At which biaxial strain in the (001) plane does the mean nearest-neighbour distance of Mg10GeBi (C2) reach 3.082 Å, within 0.001 Å? I answer this with PBE calculations in GPAW. Runs are available at 0, +0.8, +1.6 and +2.4 % and at no other settings.

Run one, at 0 %: 3.088 Å. My first run used the setting at one end of the range, and its result came out too high. That leaves only settings on one side, so I ran +1.6 % next, which gives 3.070 Å. A linear estimate from the two latest runs gives about +0.53 %. The closest setting I can use is +0.8 %. It gives 3.082 Å. This result lies within the tolerance of the target, and I stop after three runs.